We search 12 crystals that contain tantalum for a crystal with a density of states near the Fermi level of 0.26 states/eV per atom, accepting deviations up to 0.02 states/eV per atom. Each candidate is calculated separately with LDA in the unnamed plane-wave code.

The following table lists the mean nearest-neighbour distance of each candidate, as known from earlier calculations.

| candidate | structure | mean nearest-neighbour distance (Å) |
|---|---|---|
| TaNbN2 | Imm2 | 2.20 |
| TaWCN | Pmn2_1 | 2.17 |
| Ta2WN3 | R32 | 2.19 |
| Ta3Nb2N5 | Amm2 | 2.20 |
| Ti3TaC4 | P-43m | 2.02 |
| TaW | Cmmm | 2.74 |
| TaN | NiAs type | 2.21 |
| TaP | P-62m | 2.40 |
| TaAsCl | R3m | 2.55 |
| Ta2Nb4C3 | Cm | 2.16 |
| TaMoSe2S2 | P3m1 | 2.45 |
| TaSnS4 | P2/m | 2.46 |

Among crystals that contain tantalum, a larger mean nearest-neighbour distance has in earlier results mostly gone together with a higher density of states near the Fermi level. The search uses this to decide which candidate to try.

The calculation for TaSnS4, the first candidate, yields 0.39 states/eV per atom. To bring the value down toward the target, a crystal with a smaller mean nearest-neighbour distance is chosen next: TaP, at 2.40 Å, which gives 0.35 states/eV per atom. By a straight line through the last two results, the target lies near a mean nearest-neighbour distance of 2.27 Å. TaN comes closest among the rest (2.21 Å) and gives 0.26 states/eV per atom. This lies within the tolerance around the target of 0.26 states/eV per atom, so this crystal is the one sought, found after three runs.